For 8 crystals that contain silicon, the aim is to find one with a transverse speed of sound of 2.26 km/s (tolerance 0.08 km/s). The transverse speed of sound was obtained one candidate at a time, using PBEsol in VASP. From earlier calculations, mean nearest-neighbour distance is available for every candidate and is given in the table below.

```
candidate  structure  mean nearest-neighbour distance (Å)
Si2Ge3Sn       I-4m2                               2.4505
CaRh2Si2      I4/mmm                               2.5225
Si3Ge           P3m1                               2.3668
Si7Sn            R3m                               2.3738
Ta2SiGe         Pmm2                               2.6720
Cr3Si          Fm-3m                               2.4422
CaCu2Si2        Fmmm                               2.5091
TiNiSi          Pnma                               2.3753
```

For crystals that contain silicon, earlier results show that a larger mean nearest-neighbour distance mostly goes with a lower transverse speed of sound. This was used to guide the choice.

For Si7Sn, taken as the first candidate, 3.93 km/s is obtained. This is too high, so a crystal with a larger mean nearest-neighbour distance is taken next: CaRh2Si2, with a mean nearest-neighbour distance of 2.5225 Å. It gives 3.66 km/s. As the result is above the target, Ta2SiGe was chosen next for its larger mean nearest-neighbour distance (2.6720 Å). This gives 2.15 km/s. No crystal meeting the criterion was identified in three runs. The required mean nearest-neighbour distance is estimated to lie between 2.5225 Å and 2.6720 Å, judging from the results obtained and the rule followed in the search. None of the candidates not yet computed has a value in that range. The best result was recorded for Ta2SiGe: 2.15 km/s.